Among 11 crystals that contain magnesium, we look for one with a shear modulus of 116.1 GPa, within 4.0 GPa. Each candidate is calculated in turn, using PBEsol in VASP. We already have the volume per atom for each candidate from previous calculations:

```
candidate,structure,volume per atom (Å³)
Mg2HgAs2,P3m1,21.470
Mg2CdAu,Heusler,18.509
MgV2ZnO6,Amm2,13.880
MgHgTe2,P6_3mc,33.989
Li2MgPb,Heusler,19.036
Mg8Si3Sn,Pm-3m,22.141
Mg2ZnC3N6,C2/m,10.714
Mg2TiSnO6,R3,10.778
Mg3NiO4,Pm-3m,9.072
SrMg2Bi2,P-3m1,31.348
MgHf2B6,R-3m,9.693
```

We choose with a rule drawn from earlier results for crystals that contain magnesium: a larger volume per atom mostly means a lower shear modulus.

1. For the first candidate, SrMg2Bi2, the calculation gives 23.6 GPa.
2. The result lies below the target. We therefore move to Mg2CdAu, with a smaller volume per atom of 18.509 Å³, and obtain 24.2 GPa.
3. The value is below the target, so we turn to a crystal with a smaller volume per atom. For Mg3NiO4, at 9.072 Å³, the result is 116.1 GPa.

Since the result lies within the tolerance, this is the crystal sought and no further candidates need checking.